The target is a density of 5.958 g/cm³ for Ti3NbN4 (R-3m), within 0.020 g/cm³. The setting to vary is biaxial strain in the (0001) plane. Each run uses PET-OMat-S in UPET. The settings at which a calculation may be performed are restricted to 0, +1.5, +3 and +4.5 %.

A first calculation at 0 % gives 6.095 g/cm³. So far the result was too high. It is known that stretching a crystal usually lowers its density. That pointed to +3 % as the next setting. The run gave 5.915 g/cm³. Now the target is enclosed by the runs at 0 % and +3 %. The next setting, +1.5 %, sits between them. It gives 6.007 g/cm³. Between +1.5 % and +3 % there is no other setting. The target, 5.958 g/cm³, falls between their results. Neither is close enough. The best result is 5.915 g/cm³, from +3 %. Interpolating linearly gives an estimate of about +2.3 %.